## Screening crystals of three elements for a target longitudinal speed of sound

The goal is a longitudinal speed of sound of 6.11 km/s, within 0.10 km/s, among 13 crystals of three elements. The candidates are calculated one by one with MACE-MPA-0 in MACE.

From previous calculations we already know the mean nearest-neighbour distance of each candidate. These values are listed here.

```json
[
  {"candidate": "Zr6CN5 (Cmmm)", "mean nearest-neighbour distance (Å)": 2.30},
  {"candidate": "ZrSiO4 (F-43m)", "mean nearest-neighbour distance (Å)": 1.69},
  {"candidate": "Al4CoPd4 (Cm)", "mean nearest-neighbour distance (Å)": 2.53},
  {"candidate": "ZrMo2N3 (C2/m)", "mean nearest-neighbour distance (Å)": 2.15},
  {"candidate": "Sc3InO6 (R3)", "mean nearest-neighbour distance (Å)": 2.09},
  {"candidate": "CoNiRu (C2/m)", "mean nearest-neighbour distance (Å)": 2.49},
  {"candidate": "ZrFe6Si6 (P6/mmm)", "mean nearest-neighbour distance (Å)": 2.40},
  {"candidate": "Ta5CoMo4 (P4/mmm)", "mean nearest-neighbour distance (Å)": 2.76},
  {"candidate": "In5As4P (Imm2)", "mean nearest-neighbour distance (Å)": 2.64},
  {"candidate": "MgAlAu (half-Heusler)", "mean nearest-neighbour distance (Å)": 2.70},
  {"candidate": "Ge4Sn3C3 (Cm)", "mean nearest-neighbour distance (Å)": 2.19},
  {"candidate": "ScInO3 (P6_3/mmc)", "mean nearest-neighbour distance (Å)": 2.10},
  {"candidate": "Cd3PbS4 (Pm-3m)", "mean nearest-neighbour distance (Å)": 2.82}
]
```

To pick candidates, we rely on what earlier results for crystals of three elements show: those with a larger mean nearest-neighbour distance mostly have a lower longitudinal speed of sound.

The first candidate is Cd3PbS4, and its longitudinal speed of sound comes out as 4.01 km/s.

Below target. The next choice is Zr6CN5, with a smaller mean nearest-neighbour distance of 2.30 Å. Its result is 7.91 km/s.

Drawing a straight line through the two latest results suggests a mean nearest-neighbour distance of roughly 2.54 Å. The closest remaining crystal is Al4CoPd4, at 2.53 Å, which yields 5.12 km/s.

A straight line through the last two results puts the target at a mean nearest-neighbour distance of about 2.45 Å. Of the remaining candidates, CoNiRu comes nearest with 2.49 Å, and it gives 6.06 km/s.

That matches the target of 6.11 km/s closely enough, and this crystal is the one the search was after.